## A worked example: setting the density of ZrHfSi2O8 (I-4m2) through the pressure

This section shows how the pressure needed for a density of 5.922 g/cm³ in ZrHfSi2O8 (I-4m2) can be found by calculation. We accept a deviation of 0.020 g/cm³ and use WC in SIESTA 5.4.2. The available settings are limited to 0, 5, 10, 15 and 20 GPa, and the answer must be sought among these.

At 0 GPa, the calculated value is 5.800 g/cm³. The value so far is too low. We know that pressure raises the density, so the next setting to try is 5 GPa. It gives 5.922 g/cm³. The result meets the target of 5.922 g/cm³ within the tolerance, and no further runs are needed.